We want to find the thickness of a film with (0001) faces at which Te (P3_221) has a work function of 4.29 eV, give or take 0.02 eV. To do so, we run calculations with LDA in VASP. Only the following settings can be computed: 4, 9.9, 15.9 and 21.8 Å.

Starting at 9.9 Å, the calculation returns 4.61 eV. The value is above the target, but from one run we cannot yet tell which way the setting should change. A second run at 15.9 Å gives 4.63 eV.

Moving in that direction did not help, so we try 4 Å on the opposite side and obtain 4.30 eV. With this, the target of 4.29 eV is met within the tolerance, and no further runs are needed.